## Screening the formation energy of crystals that contain silicon

The candidates are 12 crystals that contain silicon, and the target is a formation energy of -0.59 eV/atom, within 0.03 eV/atom. Calculations with PBEsol in GPAW 26.7.0 treat them one at a time. For each candidate, the volume per atom is known from earlier calculations and appears in the following table.

| candidate | structure | volume per atom (Å³) |
|---|---|---|
| Pd3Pt2Si3Ge2 | P3m1 | 16.65 |
| ZrFe6Si3Ge3 | P3m1 | 12.59 |
| CsSi | Cmcm | 36.39 |
| Si15C | Amm2 | 18.64 |
| TaWMoSi6 | Cm | 13.72 |
| Si4Ge4SnC | Cm | 19.79 |
| SiP2 | Pa-3 | 15.43 |
| Fe3RuSi4 | R3 | 11.40 |
| Si5Ge | Imm2 | 20.55 |
| PdPt3Si2 | Amm2 | 14.32 |
| HfTaNbSi6 | P2 | 14.83 |
| Li2CdSi | Heusler | 15.43 |

For crystals that contain silicon, earlier results link a larger volume per atom with a higher formation energy in most cases, which indicates where to look next.

1. For TaWMoSi6, the first candidate, the result is -0.51 eV/atom.
2. Since the result exceeds the target, the next choice is ZrFe6Si3Ge3, whose volume per atom of 12.59 Å³ is smaller. It yields -0.46 eV/atom.
3. With ZrFe6Si3Ge3, the result moved the wrong way, a sign that the volume per atom does not determine everything. The search proceeds nonetheless. A value that is too high calls for a smaller volume per atom, so Fe3RuSi4, whose volume per atom is 11.40 Å³, is calculated next, giving -0.61 eV/atom.

This is the crystal sought, and the search ends.